At which strain along [010] under uniaxial stress does the density of states near the Fermi level of Ti3MoSi4 (Pm) reach 0.668 states/eV per atom, within 0.005 states/eV per atom? We answer this with PBEsol calculations in GPAW. The crystal structures had been relaxed with PBE before these calculations. We can only run the calculations at 0, +1, +2 and +3 %.

First setting: 0 %. Result: 0.603 states/eV per atom.

The value from the first run, made at the extreme setting, is too low. With only one direction left, we take +1 % next. The result is 0.632 states/eV per atom.

A straight line through the last two runs reaches the target at about +2.2 %. The nearest available setting is +2 %, which gives 0.668 states/eV per atom.

The value lies within the tolerance of the target, so no further runs are needed.